Find one of 13 crystals of space group Cc whose longitudinal speed of sound is 6.5 km/s, within 0.2 km/s. You compute the candidates one after another using PET-MAD-S 1.6 in UPET.

The following table shows, for each candidate, the volume per atom that earlier calculations report.

```
candidate       volume per atom (Å³)
Cu2HgSiTe3Se                   27.00
NaHgAsS3                       23.73
Si5GeP8                        20.90
LiPSe2                         21.91
AlGa2Cd3Bi3Te3                 33.68
HfSi3Ge2N8                     12.02
ZrTi3Si4                       15.59
AlGaS3                         21.90
SrLa2P2Cl2                     26.79
TiWO5                          11.38
Ga2TeSeS                       27.41
ZnHg2Te3                       32.93
GaCuTeS                        22.66
```

For crystals of space group Cc, previous calculations show that volume per atom and longitudinal speed of sound mostly move in opposite directions. A larger volume per atom thus points to a lower longitudinal speed of sound, and we choose accordingly.

For HfSi3Ge2N8, the first candidate, you obtain 7.8 km/s.

To bring the value down, you take ZrTi3Si4, with a larger volume per atom (15.59 Å³), and obtain 7.5 km/s.

A linear estimate from the last two results points to a volume per atom near 27.49 Å³. The closest remaining candidate is Ga2TeSeS (27.41 Å³), which yields 3.5 km/s.

The last two points suggest, on a straight line, a volume per atom of roughly 18.55 Å³. Among the remaining crystals Si5GeP8 is closest, at 20.90 Å³. Its result is 6.5 km/s.

That matches the target of 6.5 km/s, and the search ends after four runs.